# Screening crystals with the half-Heusler structure for a wanted value of lattice parameter a

I want to find, among 11 crystals with the half-Heusler structure, one with a lattice parameter a of 5.80 Å within 0.04 Å. Each candidate is calculated separately with MACE-MPA-0 in MACE 0.3.16. The mean atomic mass of each candidate is already known and listed below.

```
candidate  mean atomic mass (u)
VNiSi                      45.9
MnCoSb                     78.5
NiGeC                      47.8
NiPbC                      92.6
YNiBi                     118.9
TiNiGe                     59.7
MgAuSn                    113.3
ZrCoBi                    119.7
NiSnC                      63.1
ZrPtSi                    104.8
CeCuBi                    137.5
```

Earlier results for crystals with the half-Heusler structure show that those with a higher mean atomic mass mostly have a larger lattice parameter a. I use this to choose the next candidate.

My first choice is CeCuBi, which gives 6.74 Å. Too high. I move to a lower mean atomic mass and choose MnCoSb (78.5 u), which gives 5.87 Å. A straight line through the last two results puts the target at a mean atomic mass of about 73.8 u. Of the crystals left, NiSnC comes nearest (63.1 u), and it gives 5.54 Å. Answer: no match found. Going by the results so far and the rule I followed, the mean atomic mass of the wanted crystal should lie between 63.1 u and 78.5 u. No untried candidate falls in this interval. The nearest value came from MnCoSb, with 5.87 Å.